Worked exercise: from a list of 10 lithium-doped crystals, identify one with a substitution energy of 0.5 eV, give or take 0.1 eV. The calculations use LDA in VASP 6.6.1 and are done one by one.

Earlier calculations have provided the distance to the site's neighbours for every candidate. These are collected in the following table.

```json
[
  {"candidate": "Al2Cu", "crystal structure": "I4/mcm", "defect": "Li-doped, cell of 24 atoms", "mean distance to neighbours (Å)": 2.528},
  {"candidate": "BaMg14Ga", "crystal structure": "Amm2", "defect": "Li-doped, cell of 32 atoms", "mean distance to neighbours (Å)": 3.153},
  {"candidate": "Nb", "crystal structure": "bcc", "defect": "Li-doped, cell of 32 atoms", "mean distance to neighbours (Å)": 2.783},
  {"candidate": "MgAg2", "crystal structure": "Immm", "defect": "Li-doped, cell of 27 atoms", "mean distance to neighbours (Å)": 2.833},
  {"candidate": "Mg2ZnO3", "crystal structure": "P-3m1", "defect": "Li-doped, +1.2% biaxial strain in the (0001) plane, cell of 24 atoms", "mean distance to neighbours (Å)": 2.149},
  {"candidate": "Al4Ni2AgRu", "crystal structure": "P4/mmm", "defect": "Li-doped, cell of 32 atoms", "mean distance to neighbours (Å)": 2.529},
  {"candidate": "MgHgS2", "crystal structure": "R3m", "defect": "Li-doped, cell of 28 atoms", "mean distance to neighbours (Å)": 2.379},
  {"candidate": "ZnAl2O4", "crystal structure": "spinel", "defect": "Li-doped, cell of 28 atoms", "mean distance to neighbours (Å)": 1.925},
  {"candidate": "Hg2TeS", "crystal structure": "R3m", "defect": "Li-doped, cell of 28 atoms", "mean distance to neighbours (Å)": 2.568},
  {"candidate": "Al8Cu3Ru", "crystal structure": "C222", "defect": "Li-doped, cell of 36 atoms", "mean distance to neighbours (Å)": 2.569}
]
```

In earlier results for lithium-doped crystals, those with a larger distance to the site's neighbours have mostly had a lower substitution energy, so we choose candidates with this in mind.

Starting with Li-doped Al4Ni2AgRu, the calculation gives −0.5 eV.

The result is below the target. The next candidate should have a smaller distance to the site's neighbours, and Li-doped MgHgS2, at 2.379 Å, gives 1.6 eV.

A straight line through the last two results puts the target at a distance to the site's neighbours of about 2.458 Å. Of the candidates left, Li-doped Al2Cu (2.528 Å) comes nearest, and it gives 0.6 eV.

So this is the crystal we were seeking, and no further candidates need be examined.